Matching a wanted band gap across crystals that contain lead

Which of 11 crystals that contain lead has a band gap of 2.9 eV, within 0.1 eV? We calculate the band gap for one candidate at a time, with HSE06@PBE in GPAW. All structures are first relaxed with r2SCAN. Only then do we compute the values.

The table gives the known mean atomic mass of each candidate.

| candidate | structure | mean atomic mass (u) |
|---|---|---|
| Pb2SeS | Cm | 131.36 |
| Ca2Pb | antifluorite | 95.79 |
| Zn2Pb2SeS3 | P3m1 | 90.04 |
| Pb4SeS3 | C2/m | 125.49 |
| Ba2SrHf4PbO12 | I4/mmm | 73.77 |
| ZrSnPb2O6 | Amm2 | 72.03 |
| ZnGePbSe4 | I-4 | 94.44 |
| Ba4Sn5PbO15 | P4/mmm | 63.60 |
| Si2SnPbO8 | Imm2 | 42.51 |
| Ba4Zr2HfPbO12 | I4/mmm | 65.47 |
| PbZrO3 | Pbam | 69.28 |

Earlier results for crystals that contain lead show that those with a higher mean atomic mass mostly have a smaller band gap. We use this to guide the choice.

We start with Ca2Pb. The result is 1.1 eV.

Too low. Ba4Sn5PbO15 has a lower mean atomic mass, 63.60 u. Its result is 2.6 eV.

This is too low. So we pick a crystal with a lower mean atomic mass: Si2SnPbO8, with 42.51 u. It gives 3.1 eV.

We stop the search after three runs. The results and the rule behind the search say that the wanted crystal should have a mean atomic mass between 42.51 u and 63.60 u. None of the untried candidates lies there. Among the crystals tried, Si2SnPbO8 comes closest, at 3.1 eV.